Finding the pressure that gives BaTi2PbO6 (P4/mmm) a chosen lattice parameter c

For BaTi2PbO6 (P4/mmm), the question is which pressure brings the lattice parameter c to 7.765 Å within 0.009 Å. Calculations with PBEsol in VASP 6.6.1 were used to find out. It should be said that runs could only be carried out at 0, 5, 10 and 15 GPa, and no intermediate settings were considered.

The first run, at 0 GPa, gives 7.886 Å. It is known that pressure usually shortens the lattice parameters. As the result up to this point was too high, this pointed towards 5 GPa, which gave 7.819 Å. The last two runs, joined by a straight line, point to about 9.0 GPa. At 10 GPa, the closest setting to that, the value is 7.760 Å. As this falls within the tolerance, no further runs were needed.